# The mean nearest-neighbour distance of La2Se2S (P-6m2) as a function of biaxial strain in the (10-10) plane

Using PBE in VASP, we search for the biaxial strain in the (10-10) plane that gives La2Se2S (P-6m2) a mean nearest-neighbour distance of 2.945 Å, within 0.003 Å. Only the settings -2.4, -1.2, 0, +1.2 and +2.4 % were available for the calculations.

The search begins at 0 %, with a result of 2.923 Å. The value so far is too low. Since stretching a crystal usually moves its atoms apart, the next setting should lie on the side that corrects this, so we try +1.2 %, which gives 2.935 Å. A straight line through the last two runs reaches the target at about +2.2 %. The nearest available setting is +2.4 %, which gives 2.944 Å. Since the result now agrees with the target within the tolerance, no further runs are needed.